### A worked example: setting the ionisation energy of WTe2 (single layer) through the strain along a shortest lattice vector under uniaxial stress

In this example we ask at which strain along a shortest lattice vector under uniaxial stress the ionisation energy of WTe2 (single layer) reaches 4.68 eV, within 0.01 eV. We answer the question with calculations using PBEsol in GPAW. Only the settings -3, -1.5, 0, +1.5 and +3 % are available for the calculations.

We begin at -1.5 % and obtain 4.74 eV.

We are above the target, and from one result we cannot yet tell the direction. We therefore calculate at 0 % as well, with the result 4.76 eV.

That step moved away from the target. The next run is therefore on the other side, at -3 %, and gives 4.68 eV.

This lies within the tolerance, and we stop the search at this point.